A surface energy of 0.519 J/m², within 0.100 J/m², is wanted from one of 11 films with (10-10) faces. Calculations with PBEsol in GPAW 26.7.0 test the candidates one after another. From earlier calculations, the candidates have these mean nearest-neighbour distances:

| candidate | crystal structure | film | mean nearest-neighbour distance (Å) |
|---|---|---|---|
| Ta2GaC(10-10) | P6_3/mmc | 8.0 Å | 2.2790 |
| Al3Pt2(10-10) | P-3m1 | 10.9 Å | 2.4835 |
| Li5Mg(10-10) | P-62m | 18.3 Å | 3.0069 |
| ZnTe(10-10) | P6_3mc | 3.7 Å | 2.5531 |
| In(10-10) | hcp | 5.8 Å | 3.1243 |
| Rb2LiRhCl6(10-10) | P-3m1 | 17.9 Å | 2.5566 |
| InAs(10-10) | wurtzite | 11.1 Å | 2.6025 |
| Fe2Si(10-10) | P-3m1 | 10.1 Å | 2.3424 |
| TaN(10-10) | P-62m | 12.0 Å | 2.0765 |
| SiC(10-10) | NiAs type | 7.4 Å | 1.9862 |
| CoPdSn2(10-10) | P-3m1 | 3.4 Å | 2.5156 |

In films with (10-10) faces, a larger mean nearest-neighbour distance tends to come with a lower surface energy. Earlier results show this, and it steers the next pick.

We start with Ta2GaC(10-10), which gives 3.094 J/m². The value is too high. Next comes Li5Mg(10-10), whose mean nearest-neighbour distance is larger, at 3.0069 Å. It gives 0.549 J/m². This crystal fits. No further candidate is needed.